The question is which of 8 crystals of space group I-43m has a maximum zone-centre phonon frequency without LO shift of 310.6 cm⁻¹, within 5.0 cm⁻¹. I calculate the maximum zone-centre phonon frequency without LO shift with PBEsol in Quantum ESPRESSO, one candidate at a time. Earlier calculations give the volume per atom for each candidate, as follows.

\begin{tabular}{lr}
\hline
candidate & volume per atom (Å³) \\
\hline
Na3SbS4 & 22.52 \\
Na3SbSe4 & 25.45 \\
Na3PS4 & 20.83 \\
TaTl3Se4 & 29.75 \\
NbTl3Se4 & 29.51 \\
Na3SbTe4 & 30.70 \\
VTl3Se4 & 27.96 \\
Na3AsSe4 & 24.28 \\
\hline
\end{tabular}

Earlier results for crystals of space group I-43m show that those with a larger volume per atom mostly have a lower maximum zone-centre phonon frequency without LO shift. This relation guides the choice among the candidates.

I began with TaTl3Se4. Its maximum zone-centre phonon frequency without LO shift comes out as 272.3 cm⁻¹.

The value lies below the target, which points to a smaller volume per atom. The next candidate is VTl3Se4, with 27.96 Å³, and it yields 371.8 cm⁻¹.

From the last two runs, a straight line reaches the target at a volume per atom of about 29.06 Å³. I took NbTl3Se4 (29.51 Å³), the nearest one left, and got 311.9 cm⁻¹.

This crystal meets the criterion, so I stopped after three runs.